# Searching films with (100) faces that contain nitrogen for a target electron affinity

One at a time, 11 films with (100) faces that contain nitrogen are calculated with PBEsol in the unnamed plane-wave code until one shows an electron affinity of 2.706 eV, within 0.090 eV. The table below summarises the mean nearest-neighbour distance of the candidates, known from earlier calculations.

| candidate | crystal structure | film | mean nearest-neighbour distance (Å) |
|---|---|---|---|
| Zn2GaNO2(100) | Cmc2_1 | 9.6 Å | 1.91 |
| Sc4AlN5(100) | I4/m | 6.9 Å | 2.05 |
| Ga5Sb3AsN(100) | – | 8 Å, N at the surface | 2.31 |
| Al2GaInN4(100) | I-4 | 9.1 Å | 1.87 |
| Sc5AlN6(100) | C2/m | 13.2 Å | 2.14 |
| NaScZn4N4(100) | P2/m | 5.8 Å | 2.05 |
| AlGa2N3(100) | Imm2 | 9.5 Å | 1.87 |
| Mg2SiSnN4(100) | I-4 | 9.4 Å | 1.86 |
| SiGeSnN4(100) | P2_1/m | 14.2 Å | 1.80 |
| Sc2GaN3(100) | Cmc2_1 | 10.7 Å | 2.00 |
| AlIn2BN4(100) | I-4 | 11.4 Å | 1.71 |

For films with (100) faces that contain nitrogen, earlier results indicate that the electron affinity is mostly smaller where the mean nearest-neighbour distance is larger. The search uses this as a guide.

Calculated first, AlIn2BN4(100) gives 4.713 eV.

Next, because the value is too high, comes Sc4AlN5(100), whose mean nearest-neighbour distance of 2.05 Å is larger. Its result is 2.650 eV.

Since this is within the tolerance of the target value, this crystal is the one that was looked for, found after two runs.